We search 10 crystals of space group Pmm2 for a transverse speed of sound of 3.618 km/s, within 0.080 km/s, calculating one candidate at a time with MACE-MPA-0 in MACE 0.3.16. Earlier calculations give the mean nearest-neighbour distance for every candidate, as shown in the following table.

\begin{tabular}{lr}
\hline
candidate & mean nearest-neighbour distance (Å) \\
\hline
NaLaSn2O6 & 2.157 \\
MgCdSeS & 2.543 \\
TaCrN2 & 2.120 \\
CoNi6Pd & 2.481 \\
AlGa3Bi3P & 2.637 \\
Ti2TaCo8Ni & 2.542 \\
Si3GeSnC3 & 1.984 \\
MnCoPdPt & 2.679 \\
HfTiNb2N4 & 2.188 \\
CeAuBiSb & 3.105 \\
\hline
\end{tabular}

For crystals of space group Pmm2, earlier results indicate that the transverse speed of sound is mostly lower where the mean nearest-neighbour distance is larger. The choice of candidates follows this.

The first candidate is AlGa3Bi3P, with a transverse speed of sound of 1.637 km/s.

This is too low, so a crystal with a smaller mean nearest-neighbour distance is next: TaCrN2, with a mean nearest-neighbour distance of 2.120 Å. It gives 3.606 km/s.

This crystal satisfies the tolerance and is the one looked for, and the search concludes after two runs.